**The biaxial strain in the (11-20) plane at which ZnS (R3m) reaches the wanted mean nearest-neighbour distance**

The question was which biaxial strain in the (11-20) plane brings the mean nearest-neighbour distance of ZnS (R3m) to 2.3588 Å, give or take 0.0020 Å. I answered it with PBE runs in VASP. Keep in mind that the settings are limited to -1.5, 0, +1.5 and +3 %.

I began with a run at +1.5 %. It came out at 2.3670 Å. So far the value is too high. Since stretching a crystal usually moves its atoms apart, the next setting should be -1.5 %. It gives 2.3387 Å.

A straight line through the two latest results hits the target near +0.6 %. The nearest setting is 0 %, and there the result was 2.3577 Å. This lies within the tolerance of the target. The search took three runs.